### Search among crystals of four elements for a set density

Among 10 crystals of four elements, one with a density of 7.02 g/cm³ (tolerance 0.20 g/cm³) is sought. The density is calculated candidate by candidate using r2SCAN+D3(BJ) in the unnamed plane-wave code.

Known values of mean atomic mass for the candidates are as follows.

| candidate | mean atomic mass (u) |
|---|---|
| Zr2HfWO8 (P-4m2) | 56.1 |
| ZnCu2SiS4 (Pmn2_1) | 43.6 |
| WMoTe2Se2 (P-6m2) | 115.5 |
| TiPtSe2S2 (Pm) | 77.5 |
| NbSnSe2S2 (P3m1) | 72.3 |
| ZrSn2SeS5 (P3m1) | 63.1 |
| Al2GaInN4 (P-42m) | 36.8 |
| H4SeC9N2 (C2/m) | 13.7 |
| SrZrAl2O6 (P4/mmm) | 32.9 |
| Mg4CdSe4S (Imm2) | 55.8 |

Candidates are picked using a trend seen in earlier results for crystals of four elements, where a higher mean atomic mass mostly goes with a higher density. First, H4SeC9N2 is calculated: 2.17 g/cm³. As the result is too low, the search moves to a higher mean atomic mass, choosing TiPtSe2S2 (77.5 u). This gives 6.31 g/cm³. Since this lies below the target, the next candidate is WMoTe2Se2, with a higher mean atomic mass of 115.5 u. It gives 8.40 g/cm³. The search ended without a match. Going by the results so far and the rule that guided the search, the wanted crystal should have a mean atomic mass between 77.5 u and 115.5 u, but none of the untried candidates falls within that range. The closest result was that of TiPtSe2S2, at 6.31 g/cm³.